### Screening crystals that contain chromium by mean nearest-neighbour distance

Problem: which of 9 crystals that contain chromium has a mean nearest-neighbour distance of 2.1176 Å, within 0.0300 Å? The mean nearest-neighbour distance is calculated with r2SCAN in VASP, one candidate at a time.

The mean atomic mass is already known for each candidate and is listed below.

| candidate | structure | mean atomic mass (u) |
|---|---|---|
| Nb4Cr2C3 | P-3m1 | 56.8 |
| CrPtO2 | C2/m | 69.8 |
| CrMoP2 | P-3m1 | 52.5 |
| Cr3GaN | Pm-3m | 47.9 |
| Cr3NiAs4 | P-3m1 | 64.3 |
| Cr3NiSb4 | P-3m1 | 87.7 |
| VCrO4 | Cmmm | 27.8 |
| Cr3NiBi4 | P-3m1 | 131.3 |
| ZrCr2MoN4 | P3m1 | 43.4 |

Earlier results for crystals that contain chromium show that those with a higher mean atomic mass mostly have a larger mean nearest-neighbour distance. This guides the choice of the next candidate. First candidate: Cr3GaN, with 2.0592 Å. The last result is too low, so the next candidate has a higher mean atomic mass: Nb4Cr2C3, with 56.8 u. It gives 2.1086 Å. This is the crystal that was looked for. The search took two runs.